Using PBE+D3(BJ) in CP2K, we calculate the ionisation energy of 8 films that contain strontium, one at a time, until we find one at 4.54 eV within 0.06 eV. The table below gives the mean nearest-neighbour distance for each candidate, taken from earlier calculations.

```
candidate         crystal structure                    film  mean nearest-neighbour distance (Å)
Sr2NF(11-20)                      –   8 Å, F at the surface                                2.455
SrCd2Sb2(11-20)                   –  9 Å, Sb at the surface                                2.958
Sr4N2ClF(11-20)                   –  8 Å, Cl at the surface                                2.499
SrS(001)                  rock salt                   9.0 Å                                2.988
SrCuO2(001)                    Cmcm                   7.8 Å                                2.044
SrCd2SbP(11-20)                   –   9 Å, P at the surface                                2.786
SrCd2SbAs(11-20)                  –  9 Å, As at the surface                                2.853
Sr4BrN2F(11-20)                   –  8 Å, Br at the surface                                2.503
```

Among films that contain strontium, a larger mean nearest-neighbour distance usually goes with a higher ionisation energy, according to earlier results. This helps us decide which candidate to try next. First up is SrCuO2(001). Its ionisation energy is 3.94 eV. The result is below the target. We therefore move to a larger mean nearest-neighbour distance and try Sr2NF(11-20) (2.455 Å), which gives 2.21 eV. Here the rule of thumb did not hold, since Sr2NF(11-20) moved the result away from the target. The mean nearest-neighbour distance is only part of the picture, and the search continues. We are too low, which points to a crystal with a larger mean nearest-neighbour distance. With 2.988 Å, SrS(001) fits, and it gives 4.51 eV. This crystal matches the target of 4.54 eV, so the search ends after three runs.